## Search of crystals that contain indium for a wanted mean nearest-neighbour distance

Here the task is to pick, out of 12 crystals that contain indium, one whose mean nearest-neighbour distance is 3.0497 Å, within 0.0200 Å. Each candidate is run separately with PET-OMat-S in UPET.

The mean atomic mass is already known for every candidate, as listed below.

```
candidate    structure  mean atomic mass (u)
Ga3InAs4         P-43m                 77.96
AlGa2In2Sb5      I-4m2                100.49
NaInS2           I-42d                 50.48
Lu6ZnInC2       P4/mmm                125.40
AlIn4Sb2As3         C2                 95.45
In3W             Fm-3m                132.07
CaAlIn            Imma                 60.63
InPd3           I4/mmm                108.52
Sc4AlIn2N7        Imm2                 38.18
InAg2Au         P4/mmm                131.88
Ba6In5N           R-3c                117.67
AlIn3As2P2          Cm                 72.90
```

For crystals that contain indium, earlier results suggest that a higher mean atomic mass usually comes with a larger mean nearest-neighbour distance, so the choice follows that trend.

1. A first run on AlIn4Sb2As3 yields 2.6308 Å.
2. To bring the value up, In3W is next, as its mean atomic mass is higher (132.07 u). The result is 3.0492 Å.

Close enough: this is the crystal that was wanted.